## Searching films that contain strontium for a wanted surface energy

Goal: a surface energy of 0.4 J/m², within 0.1 J/m², among 9 films that contain strontium. The surface energy comes from MACE-MPA-0 calculations in MACE, one candidate at a time.

Below, the candidates are listed with their mean nearest-neighbour distance, taken from earlier calculations.

| candidate | crystal structure | film | mean nearest-neighbour distance (Å) |
|---|---|---|---|
| BaSrCa2Sb2O(100) | I4mm | 7.2 Å | 2.772 |
| Sr3Hg2(100) | P4/mbm | 9.1 Å | 3.318 |
| BaSrZrTiO6(100) | I-4 | 8.6 Å | 2.086 |
| SrCeO3(11-20) | P3m1 | 3.9 Å | 2.162 |
| Sr2AlO4(001) | I4/mmm | 6.2 Å | 2.121 |
| SrTe(110) | rock salt | 4.8 Å | 3.165 |
| SrCaTi2O6(100) | I-42m | 5.4 Å | 1.964 |
| Sr2CdPt2(100) | Immm | 9.1 Å | 2.847 |
| Sr2RuMoO6(100) | I4/m | 11.2 Å | 2.078 |

Among films that contain strontium, the mean nearest-neighbour distance and the surface energy have mostly moved in opposite directions in earlier results: where the mean nearest-neighbour distance is larger, the surface energy is usually lower. The search uses this as a guide.

1. Starting with Sr2RuMoO6(100), the surface energy is 1.1 J/m².
2. Above target. The next choice is Sr3Hg2(100), with a larger mean nearest-neighbour distance of 3.318 Å, giving 0.4 J/m².

This is the crystal that was looked for, so the search ends here.